The question is at which biaxial strain in the (111) plane the birefringence of BP (zinc blende) reaches 0.056, within 0.004. I answered it with PBEsol calculations in Quantum ESPRESSO 7.5. We can only run at -4.5, -3, -1.5 and 0 %, which means the closest match among those is the best we can report.

At 0 %, the first calculation comes out at 0.000. Since the first run used an extreme setting and its value was too low, the search can only move one way from there. The next run, with -3 %, gave 0.056. That sits within the tolerance of the target, so no further runs are needed. Total: two runs.